## Searching crystals of space group Cmmm for a target maximum zone-centre phonon frequency without LO shift

This search covered 14 crystals of space group Cmmm and sought a maximum zone-centre phonon frequency without LO shift of 489.86 cm⁻¹, within 20.00 cm⁻¹. Each candidate was calculated individually with PET-OMat-S using UPET. For each candidate, the volume per atom had been obtained in earlier calculations. These values are shown below.

```
candidate    volume per atom (Å³)
YInN2                      13.923
AlIn3Pt2                   21.349
TiNi2PtSi8                 14.839
ZrNi7Si8                   12.174
AlCo2Mo                    12.536
Al8Ni5Cu2Rh                12.512
Zr2InCoNi                  17.220
MnPbO4                     12.221
TiNbMn2O8                  11.012
MgFeF4                     12.081
CaCd2S3                    25.139
Ir3RuO8                    10.879
LaAl2Co                    20.331
InMoO4                     12.475
```

Earlier results for crystals of space group Cmmm showed that those with a larger volume per atom mostly had a lower maximum zone-centre phonon frequency without LO shift. This trend guided the choice of candidates.

The calculation for AlIn3Pt2, the first candidate, yielded 252.43 cm⁻¹. This result was too low, so a crystal with a smaller volume per atom was taken next: TiNi2PtSi8, with 14.839 Å³, gave 364.95 cm⁻¹. To raise the result, we selected MgFeF4, whose volume per atom of 12.081 Å³ was smaller, and obtained 482.39 cm⁻¹. The calculation for MgFeF4 gave 482.39 cm⁻¹, which met the target of 489.86 cm⁻¹. In total, three runs were needed.